At what strain along [001] under uniaxial stress does the density of V5SiB2 (I4/mcm) come to 5.66 g/cm³, within 0.01 g/cm³? Calculations with r2SCAN in VASP provide the answer. Only a fixed set of settings could be run, namely -2, -1, 0, +1 and +2 %.

At 0 %, the first calculation yielded 5.70 g/cm³. It is known that stretching a crystal usually lowers its density. Because the current value was too high, this pointed to +2 % as the next setting, and the run there gave 5.63 g/cm³. According to a linear estimate, the target lies at about +1.1 %. The run at +1 %, as close to this as the settings allow, gave 5.66 g/cm³. This is within the tolerance, so the search ended there after three runs.